Using VASP and PBE, we look for the pressure at which the calculated Fermi velocity of Ni3Pd (Fm-3m) equals 2.52 ×10⁵ m/s, allowing a deviation of 0.01 ×10⁵ m/s. For this task, the runs have been set up at 0, 3, 6 and 12 GPa and at no other settings.

At 0 GPa, where we start, the calculation gives 2.45 ×10⁵ m/s. Run one took an extreme setting and fell short. Settings on one side are all that is left. Trying 3 GPa gives 2.48 ×10⁵ m/s.

A straight line through the last two runs reaches the target at about 7.0 GPa. The nearest available setting is 6 GPa, and it gives 2.52 ×10⁵ m/s. Since the value now falls within the tolerance, no further runs are needed, and the search finishes after three runs.